The task is to find, among 14 crystals of space group Pmn2_1 that contain silicon, a crystal whose minimum optical phonon frequency is 89 cm⁻¹ to within 3 cm⁻¹. The minimum optical phonon frequency is computed with MACE-MPA-0 in MACE, one crystal after another.

Below is the mean atomic mass of each candidate, known before the search starts.

| candidate | mean atomic mass (u) |
|---|---|
| NiPdSi2 | 55.32 |
| CoCuSi2 | 44.66 |
| Pd2SiGe | 78.39 |
| ZrSiSnC | 62.51 |
| VCo2NiSi2 | 47.28 |
| NiRuSi2 | 53.98 |
| PtIrSi2 | 110.87 |
| TaIr2MoSi2 | 119.58 |
| HfNiSi2 | 73.34 |
| PdPtSiGe | 100.55 |
| Ni2SiGe | 54.53 |
| ZrIr2MoSi2 | 104.63 |
| Ti2Pt2SiGe | 97.77 |
| Pt2SiGe | 122.72 |

Previous results for crystals of space group Pmn2_1 that contain silicon indicate that the minimum optical phonon frequency is mostly lower when the mean atomic mass is higher. That helps us choose among the candidates.

We start with Pt2SiGe and obtain 25 cm⁻¹. With the value too low, the next choice is ZrSiSnC, which has a lower mean atomic mass of 62.51 u and gives 50 cm⁻¹. The result is below target, so CoCuSi2, with a lower mean atomic mass of 44.66 u, is next. It gives 103 cm⁻¹. From the last two results, a linear estimate gives a mean atomic mass of about 49.38 u. Among the crystals not yet calculated, VCo2NiSi2 is closest with 47.28 u. Its result is 89 cm⁻¹. The search ends here, since this is the crystal we wanted.